This entry records a search over pressure for HfC (rock salt). The target is a density of 13.12 g/cm³, within 0.04 g/cm³, and each run is a PBEsol calculation in CP2K. The available runs cover 0, 4, 8 and 16 GPa and nothing in between.

The first run, at 8 GPa, gives 13.33 g/cm³. With the value too high, I used what is known from physics: pressure raises the density. That pointed me to 4 GPa, and the run gave 13.14 g/cm³. That is within the tolerance, so I ended the search here after two runs.